At which biaxial strain in the (0001) plane does the strain normal to the plane of Nb3ReSe4S4 (P3m1) reach 0.48 %, within 0.05 %? Calculations with PBE+D3(BJ) in GPAW answer this. Calculations are available only at the following settings: -2, -1, +1 and +2 %.

The first run, at -1 %, gives 0.21 %.

The value so far is too low. Since a crystal that is stretched in a plane usually gets thinner across it, the next run moves to -2 %, which gives 0.51 %.

This lies within the tolerance of the target, so the search ends after two runs.